A crystal with a chosen mean nearest-neighbour distance among crystals of three elements

The question is which of 12 crystals of three elements reaches a mean nearest-neighbour distance of 2.3867 Å, within 0.0300 Å. Each candidate is calculated in turn, with MACE-MPA-0 in MACE 0.3.16. Each candidate's mean atomic mass is already available:

```
candidate,structure,mean atomic mass (u)
Mg3Zn4O7,R3m,31.9
Zn3CdS4,R3m,54.6
Ni2AgGe,Heusler,74.5
SrMn2As2,P-3m1,69.5
Sr2Cu3O5,Cmmm,44.6
SiGe3O8,P-4m2,31.2
Co3Pt2Mo5,P4/mmm,104.7
Sc3BiO6,R-3,44.0
La4As3N,Pm-3m,99.3
Al5P3N2,Imm2,25.6
TiNb3N4,Pm-3m,47.8
Mg7CdO8,P3m1,25.7
```

Guide for the search: in earlier results for crystals of three elements, the mean nearest-neighbour distance is mostly larger where the mean atomic mass is higher.

Start with Sr2Cu3O5. The run gives 2.0678 Å. The result is too low. Next is a crystal with a higher mean atomic mass: SrMn2As2, with 69.5 u. It gives 2.5736 Å. A straight line through the last two results puts the target at a mean atomic mass of about 60.3 u. Closest among those left is Zn3CdS4 (54.6 u), which gives 2.3753 Å. The result is within the tolerance. This crystal is the answer. The search took three runs.